## Adjustment of biaxial strain in the (11-20) plane to reach a specified minimum direct gap for In2O3 (R-3c)

The biaxial strain in the (11-20) plane required for the minimum direct gap of In2O3 (R-3c) to reach 3.70 eV, within a tolerance of 0.01 eV, is located by a series of DD-RSH-CAM+SOC runs in the unnamed code. The crystal structures were not relaxed in these calculations but taken from a prior relaxation with r2SCAN. The accessible settings were limited to -1.5, -0.75, 0, +0.75 and +1.5 %, and no intermediate values were considered.

At 0 %, a value of 3.80 eV is obtained. Being too high, this value is followed by a second run at -0.75 %, which is needed to determine the direction of change and gives 3.84 eV. The target is estimated at roughly +1.87 % by a straight line through the last two points. The calculation is performed at the nearest available setting, +1.5 %, giving 3.62 eV. A linear estimate from the last two runs places the target near +0.68 %, so the closest available setting, +0.75 %, is used next and yields 3.70 eV. This satisfies the target of 3.70 eV: at +0.75 %, a value of 3.70 eV is obtained after four runs.

A complete list of the runs, in order of execution, is provided in the following table.

| strain (%) | minimum direct gap (eV) |
|---|---|
| 0 | 3.80 |
| -0.75 | 3.84 |
| 1.5 | 3.62 |
| 0.75 | 3.70 |